This workflow looks for the thickness of a film with (10-10) faces that brings the ionisation energy of GaAs (wurtzite) to 5.334 eV, allowing a deviation of 0.030 eV, and answers the question with HSE06@PBE calculations in GPAW. Before these calculations, the crystal structures had been relaxed with a different method, r2SCAN. No runs can be made between the listed settings, which are 3.4, 6.9, 10.3 and 13.7 Å.

The first run, at 3.4 Å, gives 5.715 eV.

With the starting setting at the edge of what is available and its result above the target, the search can only proceed in one direction. It moves to 6.9 Å, where the calculation returns 5.337 eV. The result is within the tolerance, so the workflow accepts it and stops the search.